Finding the biaxial strain in the (0001) plane at which VW3SeS7 (P3m1) reaches a target in-plane stress

At which biaxial strain in the (0001) plane does the in-plane stress of VW3SeS7 (P3m1) reach 4.90 GPa, within 0.60 GPa? Runs with PBE+D3(BJ) in VASP 6.6.1 answer this. The available settings are -2, -1, +1 and +2 %. No other setting can be run.

At −2 %, the first calculation gives −5.95 GPa. It is known that more stretching needs more tensile stress. Because the current value is too low, the next run used −1 % and obtained −2.89 GPa.

By a straight line through the last two runs, the target lies at about +1.5 %. Taking the nearest setting, +2 %, the result is 5.19 GPa. Since the result is within the tolerance, the search ends.